This search varies the biaxial strain in the (0001) plane for Si3SnC4 (P3m1). The target is a band gap of 2.10 eV, give or take 0.02 eV. The calculations use GFN1-xTB in tblite 0.8.0. The runs are limited to 0, +1, +2 and +3 %.

The first run, at +1 %, gives 2.13 eV. This is too high. One run does not show which way to go. A second run at +3 % gives 2.28 eV. Wrong direction. The next run goes to the other side, at 0 %, and yields 2.04 eV. Neither 0 % nor +1 % gives a result within the tolerance. Their results lie on either side of 2.10 eV. Of the two, +1 % comes closer, with 2.13 eV. A straight line through both results meets the target at about +0.7 %.